# Selection of a crystal with a prescribed maximum gap near the Fermi level from point defects in crystals that contain indium

Out of 9 point defects in crystals that contain indium, the search looks for one with a maximum gap near the Fermi level of 0.6 eV ± 0.1 eV. Each candidate is calculated in turn with PBEsol in the unnamed plane-wave code. Earlier calculations give the following values of distance to the site's neighbours for the candidates.

```
candidate      crystal structure                             defect  mean distance to neighbours (Å)
In5AgSe4S4                 P-42m         Zr-doped, cell of 28 atoms                           2.4871
AlGaInAsP2                    Cm         Te-doped, cell of 36 atoms                           2.7310
Al3GaIn2N6                    Cm          O-doped, cell of 36 atoms                           2.0398
InCuSiSe4                    I-4         Ga-doped, cell of 35 atoms                           2.4165
AlGaIn2P4                     Pm                           12.5% Si                           2.4932
AlGa2InAs4                 P-4m2         Ge-doped, cell of 32 atoms                           2.4995
AlGa2In3Se3S3                  –  As-doped, sheet, cell of 36 atoms                           2.6116
NbInO4                      P2/c         Pb-doped, cell of 24 atoms                           2.2995
In2CdO4                   spinel                             25% Ga                           2.0409
```

For point defects in crystals that contain indium, earlier results indicate that distance to the site's neighbours and maximum gap near the Fermi level mostly move in opposite directions. Candidates with a larger distance to the site's neighbours are therefore expected to have a smaller maximum gap near the Fermi level.

The first candidate is Zr-doped In5AgSe4S4, with a maximum gap near the Fermi level of 0.3 eV.

Since the result is below target, Pb-doped NbInO4 is chosen for its smaller distance to the site's neighbours of 2.2995 Å. It gives 1.5 eV.

On a straight line through the last two points, the target corresponds to a distance to the site's neighbours of approximately 2.4402 Å. The nearest remaining crystal, Ga-doped InCuSiSe4 (2.4165 Å), gives 1.0 eV.

After three runs, the search is complete and has not found the wanted crystal. The interval from 2.4165 Å to 2.4871 Å is where its distance to the site's neighbours is expected to lie, judging by the results so far and the search rule, yet no remaining candidate falls inside it. The value closest to the aim of 0.6 eV was 0.3 eV, obtained for Zr-doped In5AgSe4S4.